The question is at which biaxial strain in the (001) plane the in-plane stress of Nb (bcc) reaches 2.518 GPa, within 0.300 GPa. I answered it with MACE-MPA-0 calculations in MACE. Runs are restricted to the following settings: -1.5, -0.75, +0.75 and +1.5 %.

Starting at -1.5 %, the result is -3.866 GPa. So far the value is too low. The next setting follows from the fact that more stretching needs more tensile stress, which points to -0.75 %. Its result is -1.856 GPa. Linearly, the last two runs point to about +0.88 %. The nearest setting is +0.75 %, and the calculation there gives 1.671 GPa. The last step helped but did not go far enough. At +1.5 %, further in the same direction, the result is 3.166 GPa. No available setting hits 2.518 GPa within the tolerance. The target falls between +0.75 % and +1.5 %, and of these +1.5 % comes closest with 3.166 GPa. Linear interpolation between them puts the target at roughly +1.17 %.

Below is each run in turn, in the same order as in the text above.

```
strain (%)  in-plane stress (GPa)
-1.5                       -3.866
-0.75                      -1.856
0.75                        1.671
1.5                         3.166
```